We seek the biaxial strain in its plane at which MnBi2S4 (single layer) attains a mean nearest-neighbour distance of 2.6900 Å to within 0.0009 Å, determining it through MACE-MPA-0 calculations in MACE. Because runs can be performed only at -1, -0.5, 0, +0.5 and +1 %, the discussion that follows is confined to these settings.

The first run, at 0 %, gives 2.6944 Å. The result so far was too high, and since stretching a crystal usually moves its atoms apart, the next run used -0.5 %, which gave 2.6896 Å.

As this result falls within the tolerance around the target of 2.6900 Å, the search stopped at this point. An interpolation between the runs places the exact value of 2.6900 Å at about -0.458 %.